Which of 11 crystals of space group Cm has a Young's modulus of 136.5 GPa, within 4.0 GPa? To answer this, the Young's modulus was calculated one candidate at a time using SevenNet-0 in SevenNet 0.13.0.

The volume per atom of each candidate is already known from earlier calculations and is listed in the table below.

| candidate | volume per atom (Å³) |
|---|---|
| AlIn5Sb6 | 35.4 |
| Hf2TaNi2Si3 | 14.8 |
| AlGa4P2N3 | 15.2 |
| Ti3VO8 | 12.2 |
| Cd4TeSeS2 | 29.5 |
| CaMg2CdO4 | 14.9 |
| W2MoSi3Ge3 | 14.5 |
| AlGa5As6 | 23.7 |
| HfSiN2O | 14.3 |
| NiCu2Ir | 12.4 |
| Sn4Se3S5 | 25.9 |

Among crystals of space group Cm, previous results suggest that when the volume per atom is larger, the Young's modulus is mostly lower, so this relation was used to select candidates. The first calculation was done for AlIn5Sb6, and the result is 34.4 GPa. Because the last result is too low, CaMg2CdO4 was taken next, as its volume per atom of 14.9 Å³ is smaller, and the calculation gives 72.1 GPa. As this is too low, a crystal with a smaller volume per atom was needed, so NiCu2Ir (volume per atom of 12.4 Å³) came next and gave 146.4 GPa. Because the last result is too high, W2MoSi3Ge3 was taken next, as its volume per atom of 14.5 Å³ is larger, and the calculation gives 146.8 GPa. This does not fit the rule of thumb, since the result for W2MoSi3Ge3 is further from the target, which means that more than the volume per atom is involved, and the search continues. Since the result is too high, I chose a crystal with a larger volume per atom next, namely Hf2TaNi2Si3 (14.8 Å³), and it gives 135.2 GPa. This value is sufficiently close to the target, so this crystal is the one the search was aiming for.